# Finding the biaxial strain in the (001) plane that gives Si5GeN8 (Pm) the wanted effective electron mass

At which biaxial strain in the (001) plane does the effective electron mass of Si5GeN8 (Pm) reach 0.835 mₑ, within 0.006 mₑ? We answer this with calculations using GFN1-xTB in tblite. For this question, the runs are limited to -3.6, -2.4, -1.2 and 0 %. Other settings cannot be computed here.

Our first run is at -3.6 %. It gives 0.763 mₑ. Here is what we know so far: the first run used the end of the range, and its value is too low. The remaining settings all lie on one side of it. Trying -2.4 % next, we get 0.797 mₑ. A straight line through the last two runs reaches the target at about -1.1 %. The nearest setting available is -1.2 %, and it gives 0.837 mₑ. Good, that lies within the tolerance of the target value. The search ends here.

Below you will find all of the runs above, listed in the order in which they were done.

| strain (%) | electron mass (mₑ) |
|---|---|
| -3.6 | 0.763 |
| -2.4 | 0.797 |
| -1.2 | 0.837 |